Selection from crystals of space group P-6m2 on the basis of Debye temperature

Which of 16 crystals of space group P-6m2 has a Debye temperature of 343 K, within 20 K? Candidates are calculated one by one, using PET-OMat-S in UPET. Values of mean nearest-neighbour distance from earlier calculations are available for all candidates and are given here.

```
candidate,mean nearest-neighbour distance (Å)
In2AgAuPd2,2.76
Cr3Ge2,2.36
Sc2TlBi3,3.06
W5MoN6,2.19
Y2MgS4,2.53
DyFePt4,2.72
NdFeAgSi3,2.58
Ta2W3N5,2.21
Ni2BiAs,2.50
TaNb4C5,2.28
YGaIn2O6,2.10
Al2AgPdSn2,2.73
Co2SbP,2.39
Ta5MoN6,2.23
TiAgPt2,2.72
V2CN,1.98
```

Earlier results for crystals of space group P-6m2 show that those with a larger mean nearest-neighbour distance mostly have a lower Debye temperature. This guides the choice of candidates.

The first candidate is YGaIn2O6, with a Debye temperature of 392 K. Being too high, this points towards a larger mean nearest-neighbour distance. The candidate Ta2W3N5, with a mean nearest-neighbour distance of 2.21 Å, gives 474 K. Ta2W3N5 departs from the rule of thumb, its result lying further from the target, so the mean nearest-neighbour distance alone is an imperfect guide. Since the value is too high, the search moves to a larger mean nearest-neighbour distance and takes Co2SbP (2.39 Å), which yields 347 K. Co2SbP gives 347 K, which satisfies the target. In total, three runs were needed.